### Finding the shear strain between [0001] and [1-100] that gives Al2InP3 (P3m1) its target band gap

The question for Al2InP3 (P3m1) is at which shear strain between [0001] and [1-100] its band gap reaches 1.240 eV, within 0.005 eV. We answer it with PBE calculations in GPAW. The settings available for runs are 0, +1.2, +2.4 and +3.6 %, and only those.

The first run, at +2.4 %, gives 1.278 eV. Since the result is too high and a single run gives no direction, we add a run at 0 %, which gives 1.347 eV. From the last two runs, a linear estimate lands at about +3.7 %. The closest setting we can use is +3.6 %. Result: 1.237 eV. That is inside the tolerance, so the search stops here after three runs.